At which biaxial strain in the (0001) plane does the minimum direct gap of YAlO3 (R-3) reach 6.73 eV, within 0.01 eV? We answer this with a series of HSE06@PBE calculations in GPAW. The crystal structures used here had been relaxed beforehand with a different method, PBEsol. Runs were possible at 0, +0.5, +1 and +1.5 % and at no other settings, which limits the question to these points.

Starting at 0 %, the calculation returns 6.77 eV. With the first run at a limit of the range and its value too high, the search could move in one direction only. It turned next to +0.5 %, and the result was 6.73 eV. The value is therefore acceptable, and the search concludes after two runs in total.